### TaNbRu2 (P4/mmm): the biaxial strain in the (001) plane that gives a chosen volume per atom

At which biaxial strain in the (001) plane does the volume per atom of TaNbRu2 (P4/mmm) reach 15.648 Å³, within 0.030 Å³? Calculations with PBE in CP2K answer this. Calculations can be done at -3.6, -2.4, -1.2 and 0 % and at no other setting.

Starting at 0 %, the result is 16.152 Å³.

It is known that stretching a crystal usually gives it more volume. With the current value too high, the search continues at -1.2 %, which yields 15.995 Å³.

The last two runs, joined by a straight line, point to about -3.9 %. At -3.6 %, the nearest setting available, the result is 15.642 Å³.

With this value the target of 15.648 Å³ is met, and no further run is needed.

The following table gives each of these runs in order of execution.

```json
[
  {"strain (%)": 0, "volume per atom (Å³)": 16.152},
  {"strain (%)": -1.2, "volume per atom (Å³)": 15.995},
  {"strain (%)": -3.6, "volume per atom (Å³)": 15.642}
]
```